At what pressure is the band gap of ZnH6C2 (P2_1/c) equal to 5.368 eV, within 0.020 eV? We answer with HSE06+D3 runs in VASP. The available settings are limited to 0, 1, 2, 3 and 4 GPa.

The first run, at 0 GPa, gives 5.604 eV. An end setting was used first and its value is too high. Only one side is left to search, and 1 GPa comes next, with 5.477 eV. A straight line through the last two runs reaches the target at about 1.9 GPa. The nearest available setting is 2 GPa, which gives 5.357 eV. This matches 5.368 eV within the tolerance, which ends the search.